### The strain along [111] under uniaxial stress at which BAs (zinc blende) reaches a given longitudinal speed of sound

At which strain along [111] under uniaxial stress does the longitudinal speed of sound of BAs (zinc blende) reach 7.672 km/s, within 0.010 km/s? Calculations with PBEsol in Quantum ESPRESSO answer this. Runs are possible only at 0, +1.5, +3 and +4.5 %.

At 0 %, the first run gives 7.700 km/s.
Run one used an end setting and came out too high. That leaves settings on one side only. Next is +3 %, which gives 7.548 km/s.
The results at 0 % and +3 % bracket the target. The next run is at +1.5 %, which lies in between. It gives 7.636 km/s.
The target 7.672 km/s lies between the results for 0 % and +1.5 %. Neither result is within the tolerance. The closest is 0 %, with 7.700 km/s. A straight line between the two results reaches the target at about +0.7 %.